Using HSE06 in VASP, we calculate the ionisation energy of 10 films with (100) faces one at a time until we find one that reaches 5.18 eV within 0.20 eV. The geometries entering these calculations come from a prior relaxation with PBEsol. Earlier calculations provide the band gap for each of the candidates, and we collect these values in the table that follows.

```
candidate,crystal structure,film,band gap (eV)
AgIO4(100),I-42m,10.4 Å,1.772
HfO2(100),–,"7 Å, O at the surface",5.251
SnO2(100),rutile,9.5 Å,3.050
Al3As2P(100),I-4m2,7.9 Å,1.858
GeO2(100),P4_32_12,7.5 Å,4.472
PbSnS2(100),C2/m,8.2 Å,1.469
Ta2FeO6(100),P4_2/mnm,4.8 Å,2.134
SiGe5(100),Imm2,"6.0 Å, H-capped",2.188
BaCdAsF(100),P4/nmm,8.8 Å,1.622
Cs2SnBrCl5(100),I4mm,14.8 Å,3.645
```

Earlier results for films with (100) faces show that those with a larger band gap mostly have a higher ionisation energy, and this guides our choice among the candidates. Beginning with SnO2(100), we find an ionisation energy of 9.20 eV. This is too high, so a crystal with a smaller band gap is chosen next: PbSnS2(100), with a band gap of 1.469 eV. It gives 4.82 eV. If we draw a straight line through the last two results, the target falls at a band gap of roughly 1.599 eV. The closest remaining candidate is BaCdAsF(100), at 1.622 eV, which yields 3.93 eV. Contrary to the rule of thumb, BaCdAsF(100) took us further from the target, which shows that the band gap does not decide everything. The search goes on. To raise the result, a candidate with a larger band gap is selected: SiGe5(100) (2.188 eV), giving 5.06 eV. This crystal thus meets the target of 5.18 eV within the tolerance, and the search is complete after four runs.